Goal: the pressure at which the mean nearest-neighbour distance of ZrN (rock salt) reaches 2.288 Å, within 0.002 Å. Calculations use optB88-vdW in VASP. Calculations can be done for 0, 4, 8 and 16 GPa and for no other settings.

Starting point: 0 GPa. Result: 2.299 Å. Pressure usually brings the atoms closer together. The value so far is too high. So 8 GPa is tried next. It gives 2.276 Å. A straight line through the last two runs reaches the target at about 3.8 GPa. The nearest available setting is 4 GPa. It gives 2.287 Å. The target was 2.288 Å. This result is within the tolerance. No further runs are needed.